# Searching crystals of space group P-62m for a target density

Target: a density of 5.33 g/cm³, within 0.10 g/cm³, from a pool of 11 crystals of space group P-62m. Each run covers one candidate, using PBE in VASP. Each candidate's mean atomic mass is known beforehand and given below.

```
candidate  mean atomic mass (u)
Si3B                      23.77
Mg2ZnO3                   27.00
TaRu2                    127.70
MgTe5                    110.38
TiIn5                    103.66
Ga2BAs3                   62.50
Ho2Sb2N                  117.48
Zr4Ag                     94.55
Rb2Ag3                    98.91
Ti3NO2                    31.60
RbZr2                     89.31
```

Guiding the search is a trend seen earlier in crystals of space group P-62m, whose members with a higher mean atomic mass mostly show a higher density. A first run on RbZr2 yields 5.21 g/cm³. Since the result falls short, the next pick has a higher mean atomic mass: Zr4Ag at 94.55 u, yielding 5.28 g/cm³. This crystal is the one sought, so the search ends after two runs.